### Screening crystals that contain magnesium for a target elastic constant C33

Among 14 crystals that contain magnesium, a crystal with an elastic constant C33 of 189.5 GPa, within 5.0 GPa, is sought. Each candidate is calculated in turn with PBEsol using the unnamed plane-wave code. Previously calculated values of formation energy are as follows.

| candidate | formation energy (eV/atom) |
|---|---|
| Mg5Te4S (I-4m2) | −0.9205 |
| MgZn3TeS3 (P3m1) | −0.8156 |
| MgZn2O3 (P3m1) | −1.8656 |
| MgZn5O6 (P3m1) | −1.6664 |
| MgZn5Te5S (P3m1) | −0.4850 |
| MgPb2SeS2 (P-3m1) | −0.7956 |
| Mg2Cd2HgTe5 (R3m) | −0.5082 |
| MgMoO4 (I4_1/a) | −2.2778 |
| MgZn2Cu (P4/mmm) | −0.0658 |
| Mg2Pt3O8 (P6_3mc) | −1.2461 |
| MgPb2S3 (P-3m1) | −0.8217 |
| MgZnHgTe3 (P3m1) | −0.4326 |
| MgGeS3 (R-3) | −0.7009 |
| Mg3Zn3Se2S4 (P3m1) | −1.0608 |

As a guide, earlier data on crystals that contain magnesium show that the elastic constant C33 is mostly lower for those whose formation energy is higher.

For MgGeS3, the first candidate, the elastic constant C33 comes out as 118.6 GPa. The value lies below the target, so MgZn2O3, whose formation energy is lower at −1.8656 eV/atom, is calculated next. It gives 186.8 GPa. The search ends here, since this crystal meets the target within the tolerance.